This search asks which pressure gives Fe3Co2Cu7 (P-4m2) a density of 8.9 g/cm³, with a tolerance of 0.1 g/cm³. The answer comes from a series of calculations with MACE-MPA-0 in MACE 0.3.16. Only 0, 4, 8 and 16 GPa are available as settings for the runs, and any answer must be chosen from among them.

We begin with a first run at 0 GPa, which gives 8.5 g/cm³. Since the result so far is too low and since pressure raises the density, the sensible next step is 8 GPa. Running it gives 8.9 g/cm³. This is close enough to 8.9 g/cm³ to count as a match, so no further runs are needed. In total we made two runs.